Search over 11 crystals that contain gallium for a minimum direct gap of 1.314 eV, to within 0.090 eV. Calculations: PBEsol in Quantum ESPRESSO, one crystal at a time.

From previous calculations, the formation energy of each candidate is as follows.

```
candidate	formation energy (eV/atom)
Ga4N3F3 (C2)	-1.2013
GaIn4N5 (R-3m)	0.0999
AlGa2N3 (P6_3mc)	-0.8992
Sc2AlGaN4 (Imm2)	-1.3541
LaGaO3 (Pnma)	-2.7846
YSc2GaN4 (R-3m)	-1.4947
GaAlP2 (I-42d)	-0.4891
Sr3GaN3 (P6_3/m)	-0.7596
Sc2GaN3 (Pm)	-1.2922
Al2Ga4SbAs4P (C2)	-0.3179
Al5GaAs6 (P31m)	-0.4108
```

Past results for crystals that contain gallium: where the formation energy is higher, the minimum direct gap is mostly smaller. Choosing candidates on that basis. The first crystal calculated is GaAlP2, giving 1.468 eV. The value is too high, so the next pick has a higher formation energy. Al5GaAs6, with -0.4108 eV/atom, gives 1.404 eV. This is the crystal sought (target 1.314 eV). Search stopped after two runs.